**Searching crystals of space group Cmc2_1 for a wanted minimum direct gap**

Among 11 crystals of space group Cmc2_1, the task is to find one with a minimum direct gap of 6.424 eV, within 0.200 eV. Candidates were run with r2SCAN in VASP 6.6.1, one by one. The formation energy of each candidate is known from earlier calculations and listed below.

<table>
<tr><th>candidate</th><th>formation energy (eV/atom)</th></tr>
<tr><td>BaSnPbO4</td><td>-2.06</td></tr>
<tr><td>Cd3SeS2</td><td>-0.78</td></tr>
<tr><td>BaCaSnO4</td><td>-2.61</td></tr>
<tr><td>LiSi2N3</td><td>-1.37</td></tr>
<tr><td>Li2SiO3</td><td>-2.78</td></tr>
<tr><td>Li2SnO3</td><td>-1.97</td></tr>
<tr><td>MgZnCdO3</td><td>-1.91</td></tr>
<tr><td>Ga4CO4</td><td>-1.54</td></tr>
<tr><td>Li2GeO3</td><td>-2.17</td></tr>
<tr><td>ZrGeTe4</td><td>-0.60</td></tr>
<tr><td>Ga2InP3</td><td>-0.44</td></tr>
</table>

For crystals of space group Cmc2_1, previous calculations suggest a simple rule: where the formation energy is higher, the minimum direct gap is mostly smaller. The next candidate is picked accordingly.

The search begins with Ga4CO4, which gives 3.195 eV. Since the value is too low, the next candidate should have a lower formation energy. That is Li2SiO3, at -2.78 eV/atom, and it yields 6.406 eV. This crystal is the one we were looking for, so the search stops here.